The task is to find which of 15 crystals of space group P4mm has a density of 4.522 g/cm³, within 0.300 g/cm³. The density is calculated for one candidate at a time with SevenNet-0 in SevenNet 0.13.0.

The mean atomic mass of each candidate is already known and is listed below.

\begin{tabular}{lr}
\hline
candidate & mean atomic mass (u) \\
\hline
SrCaTi2O6 & 31.9 \\
NaZr2BiO6 & 51.0 \\
TiTaCr2C2 & 59.5 \\
Fe2Co3Ni2Pt7 & 126.5 \\
TaAlCoIr & 114.8 \\
ZrAlCuAg & 72.4 \\
ZrHfNi6B & 70.3 \\
BaHfSnPbO6 & 73.8 \\
Mn3Ni2Pt3 & 108.4 \\
W3MoO12 & 52.5 \\
CoNiSiGe & 54.6 \\
Fe2Co3Ag3 & 76.5 \\
PbTiO3 & 60.6 \\
EuZrS2F2 & 57.6 \\
ZrNbPb2O6 & 69.5 \\
\hline
\end{tabular}

The selection uses a trend from earlier results for crystals of space group P4mm: where the mean atomic mass is higher, the density is mostly higher. First run: NaZr2BiO6, with a density of 5.652 g/cm³. Above target. Next is SrCaTi2O6, with a lower mean atomic mass (31.9 u). Result: 4.345 g/cm³. This crystal is the one sought, and the search ends.